This search looked for the biaxial strain in the (0001) plane that brought the in-plane stress of ScNbC2 (R-3m) to 5.068 GPa, with a tolerance of 0.500 GPa, using PBEsol in VASP. The set of settings at which runs could be made was restricted to -1, -0.5, +0.5 and +1 %.

Starting at +0.5 %, the calculated value was 2.492 GPa.

At this point the result was too low. It is known that more stretching needs more tensile stress. The search therefore moved to +1 %, which gave 4.903 GPa. With the result within the tolerance around the target of 5.068 GPa, the search was complete after two runs.